Tuning the band gap of BaTiO3 (R3m) by biaxial strain in the (0001) plane

It is to be determined at which biaxial strain in the (0001) plane the band gap of BaTiO3 (R3m) reaches 3.10 eV, within 0.01 eV. This is answered by calculations with rSCAN in Quantum ESPRESSO. Relaxed structures from PBE served as input for the calculations reported here. Runs are possible at the following settings only: -2, -1, 0, +1 and +2 %.

At 0 %, a value of 3.06 eV is obtained in the first run. Because a single run gives no indication of how the setting should be changed to raise the value, a second run is performed at -2 %. The result is 2.93 eV. A linear estimate places the target at about +0.6 %. Since +1 % is the nearest setting available, the next run is made there, with a result of 3.10 eV. This is within the tolerance around the target of 3.10 eV, and the search is ended after three runs.